### A search of crystals that contain oxygen by density

I used PBEsol in VASP 6.6.1 to find which of 9 crystals that contain oxygen reaches a density of 2.66 g/cm³. The tolerance was 0.10 g/cm³, and each run covered one candidate. Each candidate's mean atomic mass is already available. I list them below.

\begin{tabular}{lrr}
\hline
candidate & structure & mean atomic mass (u) \\
\hline
MgCd2O3 & P3m1 & 50 \\
CaNb2O6 & C2/m & 36 \\
SrSc2B2O7 & R32 & 26 \\
TiPbTeO2 & P4mm & 83 \\
TiSiSn2O8 & Cmm2 & 37 \\
SrTi2SnO6 & Fm-3m & 40 \\
CaMnO2 & Pmmn & 32 \\
SnSiO4 & F-43m & 35 \\
AlFeO3 & R3c & 26 \\
\hline
\end{tabular}

Earlier results for crystals that contain oxygen show that those with a higher mean atomic mass mostly have a higher density. I used that to choose among the candidates.

The search began with CaMnO2. That gives 4.36 g/cm³. That is too high. So the next candidate has a lower mean atomic mass: SrSc2B2O7, at 26 u. It gives 2.62 g/cm³. This is the one. The search among the crystals stops here.